### Locating the share of La replaced by Mg that sets the lattice parameter a of LaIn3 (Cu3Au type)

We searched for the share of La replaced by Mg at which the lattice parameter a of LaIn3 (Cu3Au type) equals 6.769 Å to within 0.010 Å. All runs used PBE as implemented in VASP. The calculations are limited to 0, 33.3, 66.7 and 100 %.

We started at 66.7 % and obtained 6.629 Å.

The value was too low, but one run cannot show the direction. We therefore ran a second calculation at 0 % and obtained 6.774 Å.

This lies within the tolerance of the target value. No further runs are needed.

Between the runs, the value of 6.769 Å would be reached at roughly 2.3 %.